Sought: one of 12 crystals that contain iron with a density of 5.99 g/cm³, within 0.20 g/cm³. Candidates are calculated one at a time with r2SCAN in VASP 6.6.1. Known mean atomic mass of the candidates:

```
candidate     structure  mean atomic mass (u)
FeGePb           P4/mbm                111.89
Fe3SO6               R3                 29.56
MnFeNiPd           P4mm                 68.97
VFeP       half-Heusler                 45.92
Cr2FeRuN         P4/mmm                 54.98
K3NaFeCl6          R-3m                 37.17
FeSbO2F2           C2/c                 41.27
FeO           rock salt                 35.92
FeNi2             P-6m2                 57.74
Fe2Ni9Pt           Cmmm                 69.58
FeCoNi2          P4/mmm                 58.04
FeCu            WC type                 59.70
```

Earlier results for crystals that contain iron show that a higher mean atomic mass mostly goes with a higher density. This guides the choice of candidates.

For FeGePb, the first candidate, the density is 9.80 g/cm³. The value lies above the target, so Fe2Ni9Pt is chosen for its lower mean atomic mass, 69.58 u. It yields 10.30 g/cm³. Against the rule of thumb, Fe2Ni9Pt moved the result away from the target. The mean atomic mass does not decide alone. Since the value is too high, a candidate with a lower mean atomic mass follows, namely Fe3SO6 with 29.56 u. The calculation gives 4.11 g/cm³. The last two results, joined by a straight line, suggest a mean atomic mass of about 41.71 u. The nearest candidate still available is FeSbO2F2 at 41.27 u. It gives 5.23 g/cm³. Following a linear estimate, the target should lie at a mean atomic mass of about 49.22 u. No remaining crystal is closer to this than VFeP, at 45.92 u. Its result is 6.13 g/cm³. This meets the target within the tolerance, so the search ends here with this crystal.